The aim was to identify the pressure at which GaIn2Te2Se (Immm) has a density of 7.144 g/cm³, within 0.020 g/cm³. To this end, LDA calculations were carried out with CP2K. Runs can be performed only at the settings 0, 1, 2 and 3 GPa, and no intermediate values are accessible.

A value of 6.810 g/cm³ resulted from the initial run at 0 GPa. The value obtained so far was too low. Since pressure raises the density, the search moved to 1 GPa, which gave 6.924 g/cm³.

Linear estimation from the last two runs gives approximately 2.9 GPa. The calculation was therefore performed at 3 GPa, the nearest setting available, and gave 7.137 g/cm³. The target of 7.144 g/cm³ is thus met within the tolerance, and the search was concluded after three runs.